At what biaxial strain in the (0001) plane does Li2HfMoO6 (R3) reach a minimum direct gap of 3.217 eV, within 0.003 eV? I addressed this with a series of PBEsol calculations in Quantum ESPRESSO. Calculations can be carried out only at the following settings: -1.6, -0.8, 0, +0.8 and +1.6 %.

The first run, at 0 %, gave 3.184 eV. With the result below the target and no direction yet known, I tried −0.8 % next, which gave 3.150 eV.

A straight line through the last two runs reaches the target at about +0.78 %. The nearest available setting is +0.8 %, which gave 3.210 eV. Since the change was in the right direction but too small, I pushed further, to +1.6 %, and found 3.227 eV. No available setting reached the target. The neighbouring settings +0.8 % and +1.6 % gave results on either side of 3.217 eV, but neither fell within the tolerance. The closer of the two was +0.8 %, with 3.210 eV, and a linear interpolation between them places the target at about +1.13 %.